Here is the question. Which of these 14 films that contain tantalum has a density of states near the Fermi level of 0.826 states/eV per atom, within 0.040 states/eV per atom? We calculate the density of states near the Fermi level one candidate at a time, with PBEsol in VASP.

We start from what earlier calculations give us. That is the mean nearest-neighbour distance of every candidate, listed below.

```
candidate,crystal structure,film,mean nearest-neighbour distance (Å)
TaAg(001),P4/nmm,6.0 Å,2.8084
Ta2NbSi6(001),C222,6.6 Å,2.5931
Ta2Si3Ge(010),Amm2,4.6 Å,2.5569
TaVRu2(110),P4/mmm,6.2 Å,2.5643
HfTaNbSi6(001),–,"13 Å, Hf at the surface",2.5839
Ta6Au(111),–,"13 Å, Au at the surface",2.7501
TaNbVC3(010),Imm2,4.4 Å,2.0863
Ta2N3(100),Pnma,8.2 Å,2.0179
HfTa2Si6(001),C222,6.6 Å,2.5782
CaMgTa2N4(110),–,"9 Å, Ca at the surface",2.1152
Ta2Be(101),I4/mcm,5.6 Å,2.4350
TaW6(10-10),R-3,3.4 Å,2.5193
TaB2(11-20),P6/mmm,9.3 Å,1.9778
Ta2NbC3(100),C2/m,13.3 Å,2.1656
```

Here is a rule of thumb for films that contain tantalum. When the mean nearest-neighbour distance is larger, the density of states near the Fermi level is mostly higher, too. Earlier results support this, and we use it to choose.

We calculate HfTaNbSi6(001) first and get 0.580 states/eV per atom. We fell short. So we pick Ta6Au(111), which has a larger mean nearest-neighbour distance of 2.7501 Å. The result is 1.188 states/eV per atom. A linear estimate from the last two points says the mean nearest-neighbour distance should be about 2.6511 Å. The closest remaining candidate is Ta2NbSi6(001), with 2.5931 Å. Its result is 0.843 states/eV per atom. This is close enough to 0.826 states/eV per atom. So this crystal is the one we wanted.